The search covers 8 crystals of space group R3m, and ends when a candidate with a Young's modulus of 55.7 GPa, within 6.0 GPa, is found. Each SevenNet-l3i5+D3(BJ) calculation is done in SevenNet. Each candidate's mean nearest-neighbour distance is already known from earlier work and is given in the table below.

| candidate | mean nearest-neighbour distance (Å) |
|---|---|
| Li2AlGaGe2 | 2.5718 |
| In5AsP4 | 2.5581 |
| MgCd4O5 | 2.1432 |
| MgHgTeSe | 2.6585 |
| AlInO3 | 1.9464 |
| AlIn3Sb2P2 | 2.6117 |
| ZnGeN2 | 1.8799 |
| BiSbTe2Se | 3.0152 |

Candidates are picked using a trend seen in earlier results for crystals of space group R3m, where a larger mean nearest-neighbour distance mostly goes with a lower Young's modulus. BiSbTe2Se is tried first and gives 41.8 GPa. The value is below the target. The next candidate has a smaller mean nearest-neighbour distance: MgHgTeSe, at 2.6585 Å, which gives 32.0 GPa. For MgHgTeSe the result moves away from the target, which shows that the mean nearest-neighbour distance does not decide everything. As the result is too low, the search moves to a smaller mean nearest-neighbour distance, choosing In5AsP4 (2.5581 Å). This gives 86.0 GPa. A straight line through the last two results puts the target at a mean nearest-neighbour distance of about 2.6144 Å. Of the candidates left, AlIn3Sb2P2 comes nearest (2.6117 Å), and it gives 50.3 GPa. This crystal is therefore the one that was looked for, and no further candidates need checking.